# Target lattice parameter c for CuPt (R-3m): a scan over pressure

We seek the pressure for which the lattice parameter c of CuPt (R-3m) equals 12.54 Å within 0.02 Å. The calculations are done with r2SCAN using the unnamed plane-wave code. Calculations could be carried out at 0, 5, 10, 15 and 20 GPa and at no other settings.

We begin at 5 GPa. The result is 12.64 Å. The value obtained so far is too high. Since pressure usually shortens the lattice parameters, the search moves to 15 GPa. This run gives 12.46 Å. By a linear estimate, the target lies at roughly 10.6 GPa. The run is made at 10 GPa, the nearest available setting. It returns 12.55 Å. The tolerance is met, and the search stops after three runs.